# Adjusting biaxial strain in the (10-10) plane to reach a target in-plane stress in GaS (R-3m)

At which biaxial strain in the (10-10) plane does GaS (R-3m) have an in-plane stress of 1.317 GPa, to within 0.200 GPa? Calculations with r2SCAN+D3(BJ) in VASP are used to answer this. The available settings are -2, -1, +1 and +2 %, and runs at settings in between are not possible.

The search begins at −1 %, which gives −0.950 GPa. So far the result is too low. It is known that more stretching needs more tensile stress. Following this, the search moves to +1 % and obtains 0.802 GPa. Next, +2 % is chosen as the setting nearest to +1.6 %, where a straight line through the last two runs meets the target. It gives 1.413 GPa. With this result inside the tolerance, no further runs are needed.